Target: band gap of 2.273 eV, within 0.300 eV, among 15 crystals that contain lithium. Method TPSS, program Quantum ESPRESSO, one candidate per run. Geometries: relaxed earlier with r2SCAN. Already available for all candidates is the mean atomic mass:

\begin{tabular}{lr}
\hline
candidate & mean atomic mass (u) \\
\hline
Li3BrO (Pm-3m) & 23.34 \\
LiF (wurtzite) & 12.97 \\
Li3VO4 (Pnma) & 16.97 \\
Cs2LiVS4 (Fddd) & 56.49 \\
LiAuH2S2 (Pm) & 45.01 \\
Li2AgP (P6\_3/mmc) & 38.18 \\
LiIrS2 (P-3m1) & 65.82 \\
LiF (CsCl type) & 12.97 \\
LiF (zinc blende) & 12.97 \\
LiCl (rock salt) & 21.20 \\
Li3NbO4 (Pnma) & 22.22 \\
Li6BrClO2 (P4/mmm) & 18.90 \\
LiBO2 (P2\_1/c) & 12.44 \\
RbLiH2 (P4/mmm) & 23.61 \\
Li2PdH2 (I4/mmm) & 24.46 \\
\hline
\end{tabular}

Among crystals that contain lithium, earlier results indicate that a higher mean atomic mass mostly goes with a smaller band gap. The choice of candidates was guided by this. LiCl is calculated first: 6.653 eV. Above target, hence a candidate with a higher mean atomic mass: Li2AgP (mean atomic mass 38.18 u) gives 0.000 eV. This is too low, so a crystal with a lower mean atomic mass is taken next: Li2PdH2, with 24.46 u. It gives 0.000 eV. Since the result is too low, Li3NbO4 follows, its mean atomic mass being lower at 22.22 u. It gives 5.490 eV. Too high. Next is RbLiH2, whose mean atomic mass is higher (23.61 u). Result: 2.190 eV. With this result the search ends, since this crystal is the one being looked for.